**Setting the minimum direct gap of BN (single layer) by biaxial strain in its plane**

The aim is the biaxial strain in its plane at which the minimum direct gap of BN (single layer) comes to 4.572 eV, within 0.009 eV. The runs use PBEsol in VASP 6.6.1. The accessible settings are limited to 0, +0.8, +1.6 and +2.4 %.

Run one, at +1.6 %: 4.513 eV.

Below the target, and with one run the way to go is unclear. The run at +2.4 % gives 4.454 eV.

A straight line through the last two runs reaches the target at about +0.80 %. The nearest available setting, +0.8 %, gives 4.573 eV.

The value falls within the tolerance, and no further runs are needed.